**Selection of crystals that contain nitrogen by band gap**

LDA calculations in Quantum ESPRESSO 7.5 are used to find, among 11 crystals that contain nitrogen, one with a band gap of 0.5 eV. A result within 0.1 eV counts as a match. Candidates are calculated one by one. The geometries used here come from an earlier relaxation with r2SCAN. For all candidates, the mean atomic mass is known in advance. It is listed here.

```
candidate,structure,mean atomic mass (u)
Sc3InN4,I4/mmm,38
Mg2InN,R-3m,44
TiMoN2,R-3m,43
Zr3TiN4,Pm-3m,47
BeSiN2,I-42d,16
Si5SnN8,Pm,27
GaN,wurtzite,42
Sc3Si2N3O4,I-4m2,25
YSc2InN4,P2/m,44
Nb8CN7,C2/m,53
AlGaIn2N4,Pm,48
```

The choice is guided by earlier results for crystals that contain nitrogen. In these, a higher mean atomic mass mostly comes with a smaller band gap.

First candidate: TiMoN2, with a band gap of 0.0 eV.

The result is below the target. The next candidate should have a lower mean atomic mass. Sc3InN4, at 38 u, gives 0.5 eV.

The search ends with this crystal, after two runs. Its result is within the tolerance.